**Tuning the density of MoGe2 (Pnma) by biaxial strain in the (001) plane**

For MoGe2 (Pnma), we look for the biaxial strain in the (001) plane that gives a density of 8.85 g/cm³ within 0.04 g/cm³, using PBEsol calculations in GPAW. The setup permits runs at -3, -1.5, 0, +1.5 and +3 %. No intermediate or further settings enter the calculation.

We begin with a run at 0 %. It gives 8.63 g/cm³. The current value is too low. Since stretching a crystal usually lowers its density, the search moves to -3 %, which gives 9.01 g/cm³. A linear estimate from the last two runs places the target near -1.7 %. We run at -1.5 %, the closest setting available, and obtain 8.82 g/cm³. That meets the tolerance, so no further run is needed.